The formation energy of crystals of space group C2/m and the choice of a crystal

We now seek, among 13 crystals of space group C2/m, a crystal with a formation energy of −0.503 eV/atom, allowing 0.060 eV/atom. The formation energy is obtained with PET-OMAD-S in UPET 0.3.1 for one candidate after another. The table below gives the mean atomic mass of each candidate, which is known beforehand.

```
candidate   mean atomic mass (u)
Hf4ZnAl6Ag                 87.43
Cu2H                       42.70
ScGaN2                     35.67
NbWSi4                     64.85
SiGeSn2                    84.53
Ti6C5                      31.57
BiSbTe3                   142.71
GaInAs2                    83.60
CsRbCu2S4                  59.21
Ta2NbC3                    81.81
ZrNbN2                     53.04
NaCu3Ru2S6                 50.68
YScAl2N4                   30.48
```

Earlier results for crystals of space group C2/m show that those with a higher mean atomic mass mostly have a higher formation energy. This guides the choice of the next candidate.

Starting with ScGaN2, we find a formation energy of −1.094 eV/atom.

The value falls short, so we pick NbWSi4, whose mean atomic mass is higher at 64.85 u. It yields −0.510 eV/atom.

Since the result is within the tolerance, the search has found its crystal.